Out of 12 crystals that contain niobium, the search looks for one with a formation energy of −0.6319 eV/atom ± 0.1000 eV/atom. Each candidate is calculated in turn with PBEsol in VASP. The mean atomic mass, known for all candidates, is given in the table below.

| candidate | structure | mean atomic mass (u) |
|---|---|---|
| NbRuAs | half-Heusler | 89.6 |
| Hf2Nb2AlN5 | I4/mmm | 64.0 |
| NbPS4 | I-4 | 42.0 |
| K6NbAsSe8 | R3 | 64.6 |
| BaNb2SnO6 | P4/mmm | 53.8 |
| Hf2NbSnO8 | Amm2 | 58.0 |
| TaNbC2 | P-4m2 | 74.5 |
| TaNb2C3 | R32 | 67.1 |
| NbCo4Ir2W | Amm2 | 112.1 |
| Ta3Nb3Pb2 | Pmm2 | 154.5 |
| NbAl2Ru3 | P4/mmm | 75.0 |
| ZrNbPb2O6 | Fm-3m | 69.5 |

The search draws on a tendency seen in earlier results for crystals that contain niobium, where those with a higher mean atomic mass mostly also have a higher formation energy.

1. The first calculation, for NbRuAs, yields −0.4795 eV/atom.
2. The value is above the target. Next comes a crystal with a lower mean atomic mass: NbAl2Ru3, at 75.0 u. Its result is −0.5944 eV/atom.

The result is close enough to −0.6319 eV/atom, so this is the crystal that was looked for. The search took two runs.